Which of 8 crystals of space group R3 has a density of 5.96 g/cm³, within 0.07 g/cm³? The density is calculated for one candidate at a time with r2SCAN in VASP 6.6.1.

The mean atomic mass of each candidate is already known:

| candidate | mean atomic mass (u) |
|---|---|
| Ti2FeNiO6 | 30.63 |
| Li2ZrSeO6 | 28.01 |
| AlIn5N6 | 57.09 |
| Ni3IrSi3Ge | 65.65 |
| Li2ZrSO6 | 23.32 |
| LiTi2BiO6 | 40.76 |
| Li2ZrTeO6 | 32.87 |
| Na2TaNbO6 | 41.58 |

The candidates are crystals of space group R3. In earlier results for such crystals, a higher mean atomic mass mostly went with a higher density. This rule guides the search.

1. First comes Ti2FeNiO6, with a density of 4.99 g/cm³.
2. That is too low. The next candidate has a higher mean atomic mass. It is LiTi2BiO6, at 40.76 u, and it gives 5.92 g/cm³.

This crystal is the one sought. No further candidates need checking.